At which isotropic strain does the volume per atom of Na2Te (antifluorite) reach 29.5 Å³, within 0.2 Å³? I ran PBEsol calculations in the unnamed code to find out. For this check, the available settings are -3, -2.5, -2, -1.5, -0.5, 0, +0.5, +1, +1.5, +2, +2.5 and +3 %, so the answer has to come from one of those.

Run 1 at 0 % comes out at 31.7 Å³. A stretched lattice has more volume per atom. Given that the value is too high, -3 % is the sensible next setting, and it gives 28.9 Å³.

Drawing a straight line through the last two results puts the target near -2.36 %. I ran the nearest setting, -2.5 %, and got 29.4 Å³. This one is inside the tolerance, and the search ends with three runs.

Here are all the runs described above, in the order they were made.

\begin{tabular}{lr}
\hline
strain (\%) & volume per atom (Å³) \\
\hline
0 & 31.7 \\
-3 & 28.9 \\
-2.5 & 29.4 \\
\hline
\end{tabular}